To find a crystal with an ionisation energy of 5.659 eV (within 0.050 eV) among 13 sheets that contain tin, I ran LDA calculations in GPAW, one candidate after another. The crystal structures themselves come from an earlier relaxation with r2SCAN+rVV10.

Earlier calculations already give us the band gap for every candidate, listed here:

| candidate | form | band gap (eV) |
|---|---|---|
| SnO | single layer | 2.5 |
| Sn2TeSe | single layer | 0.9 |
| SnSe | single layer | 1.0 |
| GeSnBi4Te8 | 2 layers | 0.6 |
| MgSnP2S6 | 2 layers | 1.7 |
| PtSnSe4 | 2 layers | 0.8 |
| SnBiSbTe4 | 2 layers | 0.4 |
| SnPS3 | 3 layers | 1.5 |
| GeSnSb4Te8 | single layer | 0.5 |
| SnPHO3 | 2 layers | 3.6 |
| SnTe | 2 layers | 0.5 |
| HfSnO3 | 2 layers | 2.5 |
| GeSnSeS | 2 layers | 0.9 |

I chose candidates with one trend in mind: in earlier results for sheets that contain tin, those with a larger band gap tend to have a higher ionisation energy. The search began with Sn2TeSe, giving 4.546 eV. Since the result is below the target, I picked SnO, whose band gap is larger, at 2.5 eV. It came out at 5.661 eV. This crystal fits the target, so no further candidates needed checking.